Target: an electron affinity of 2.301 eV ± 0.100 eV, sought among 8 films that contain lithium. Each candidate is a separate PBE+D3(BJ) calculation in GPAW. Before these calculations, all geometries had been optimised using PBEsol.

Previous calculations supply the band gap of each candidate, shown in the table that follows.

```
candidate	crystal structure	film	band gap (eV)
Na4Li2S3(111)	–	11 Å, Li at the surface	2.79
LiSbTe2(11-20)	R-3m	8.5 Å	0.67
LiSbS2(001)	C2/c	5.5 Å	0.71
Li3AlGa2O6(010)	C2/m	13.0 Å	2.76
LiF(001)	rock salt	4.0 Å	6.77
LiInTe2(11-20)	P3m1	9.0 Å	1.14
Li2HCl(10-10)	R-3m	4.8 Å	3.89
LiGaS2(10-10)	P-3m1	12.2 Å	1.52
```

Earlier work on films that contain lithium suggests that their band gaps and electron affinities mostly move in opposite directions, a larger band gap going with a smaller electron affinity. That guided the selection here. LiGaS2(10-10) is calculated first and gives 4.709 eV. Too high. Moving to a larger band gap, the search takes Li2HCl(10-10), at 3.89 eV, which returns 1.529 eV. Draw a straight line through the last two results. It reaches the target near a band gap of 3.31 eV. The closest remaining candidate is Na4Li2S3(111) (2.79 eV), and it gives 2.362 eV. This crystal is therefore the one sought, and the search ends here.